This section identifies a crystal among 10 crystals of space group I2_12_12_1 that contain phosphorus whose longitudinal speed of sound equals 5.775 km/s within 0.090 km/s. Each candidate is calculated in turn with PET-OMat-S in UPET. The table below lists the mean atomic mass, which we know in advance for all candidates.

| candidate | mean atomic mass (u) |
|---|---|
| GaBSbP | 58.3 |
| Al3AgAsPTe2 | 68.7 |
| ZnGeSbP | 72.7 |
| MgSnBiP | 95.7 |
| AlGaAsP | 50.7 |
| MgSnAsP | 62.2 |
| MgSnSbP | 73.9 |
| MgPbAsP | 84.4 |
| GaBP2 | 35.6 |
| MgSiAsP | 39.6 |

The choice of candidates follows a trend seen in earlier results for crystals of space group I2_12_12_1 that contain phosphorus. In these, a higher mean atomic mass usually comes with a lower longitudinal speed of sound.

1. The search begins with ZnGeSbP, which yields 4.414 km/s.
2. The result lies below the target, which points to AlGaAsP with its lower mean atomic mass of 50.7 u. It yields 5.815 km/s.

With this result inside the tolerance, the search identifies this crystal and concludes after two runs.